From 13 point defects in crystals that contain lithium, a crystal is to be identified whose change in volume per atom is -0.944 %, within 0.200 %. The change in volume per atom is obtained one candidate at a time from PET-OMat-S+D3(BJ) calculations in UPET 0.3.1. The distance to the site's neighbours of each candidate is known from earlier calculations and is listed below.

\begin{tabular}{lrrr}
\hline
candidate & crystal structure & defect & mean distance to neighbours (Å) \\
\hline
Li7TaO6 & R3 & Na-doped, cell of 28 atoms & 2.1813 \\
Li2MnN2 & P-3m1 & 6.25\% C & 1.9897 \\
Li4ZrTiO6 & C2 & 25\% Mg & 2.0928 \\
RbLi2H3 & P-3m1 & Mg-doped, cell of 24 atoms & 2.0410 \\
LiNbO3 & R3c & W-doped, cell of 40 atoms & 1.9611 \\
Li5TaO5 & C2/m & Nb-doped, cell of 66 atoms & 2.0041 \\
LiTa2AgO6 & R3 & Sn-doped, cell of 40 atoms & 2.0694 \\
KLiNb2O6 & C2 & Ti-doped, cell of 30 atoms & 1.9607 \\
LiH2N & P4\_2/ncm & 6.25\% Mn & 2.2784 \\
Li8HfO6 & R-3 & 16.7\% N & 2.0716 \\
LiCrS2 & C2/m & Ti-doped, cell of 32 atoms & 2.4373 \\
Li5PS4Cl2 & Amm2 & 6.25\% Bi & 2.5817 \\
LiVF3 & R3c & 12.5\% Ti & 2.0957 \\
\hline
\end{tabular}

Among point defects in crystals that contain lithium, a larger distance to the site's neighbours has in earlier results mostly gone with a larger change in volume per atom, and the search is guided accordingly.

1. The first candidate is Nb-doped Li5TaO5, whose change in volume per atom comes out as 0.108 %.
2. To lower the result, the search moves to a smaller distance to the site's neighbours: Ti-doped KLiNb2O6, with 1.9607 Å, gives -3.750 %.
3. The last two results suggest, by a linear estimate, a distance to the site's neighbours of about 1.9923 Å. Li2MnN2 with 6.25% C is closest among those left, at 1.9897 Å. It yields 0.681 %.
4. As the value exceeds the target, the next candidate should have a smaller distance to the site's neighbours. This is W-doped LiNbO3, at 1.9611 Å, which gives -1.043 %.

As this agrees with the target value of -0.944 % within the tolerance, this crystal is the one sought.